Calculations with MACE-MPA-0 in MACE 0.3.16 were used to find the shear strain between [110] and [001] giving ZrVAl6 (P4/mmm) a mean nearest-neighbour distance of 2.752 Å, within 0.001 Å. The set of settings was fixed in advance at 0, +0.75, +1.5 and +2.25 %, so runs could be made at these values only.

A first run at +2.25 % gave 2.735 Å. With the first run already at the end of the available settings and its result too low, only one side was left to search. The run at +0.75 % followed and gave 2.746 Å. From the last two runs, a linear estimate pointed to about −0.07 %. At 0 %, the nearest setting available, the result was 2.752 Å. At 0 %, with 2.752 Å, the target was met after three runs.

The following table lists the runs in the order they were made.

| strain (%) | mean nearest-neighbour distance (Å) |
|---|---|
| 2.25 | 2.735 |
| 0.75 | 2.746 |
| 0 | 2.752 |